# Matching a required volume per atom within crystals that contain aluminium

Of 12 crystals that contain aluminium, which reaches a volume per atom of 17.67 Å³, within 0.40 Å³? Calculations with r2SCAN+rVV10 in VASP answer this, one candidate at a time.

Known mean atomic mass of the candidates:

| candidate | structure | mean atomic mass (u) |
|---|---|---|
| ScAlH6 | R-3 | 9.75 |
| Al2O3 | P-3m1 | 20.39 |
| Al2Cu | P4/mmm | 39.17 |
| AlN | wurtzite | 20.49 |
| Al2TlAs3 | Cmmm | 80.52 |
| TiAl | WC type | 37.42 |
| ScAlH6 | P4/mmm | 9.75 |
| GaAl3N4 | P4/mmm | 25.84 |
| Al2SbP3 | P-3m1 | 44.77 |
| ScAlH6 | R-3m | 9.75 |
| AlN | zinc blende | 20.49 |
| AlCo | CsCl type | 42.96 |

Within crystals that contain aluminium, earlier results show mean atomic mass and volume per atom mostly rising together, a higher mean atomic mass with a larger volume per atom. This guides the search.

For TiAl, the first candidate, the volume per atom is 16.41 Å³.

The value falls short of the target, so the next candidate has a higher mean atomic mass. AlCo, at 42.96 u, gives 11.17 Å³.

The rule of thumb fails for AlCo, whose result lies further from the target. The mean atomic mass is not the only factor. To go up, the next choice is Al2TlAs3, whose mean atomic mass of 80.52 u is higher. It gives 22.62 Å³.

The value lies above the target, so Al2SbP3 is chosen for its lower mean atomic mass, 44.77 u. It yields 17.91 Å³.

This is within the tolerance, and the search stops at this crystal after four runs.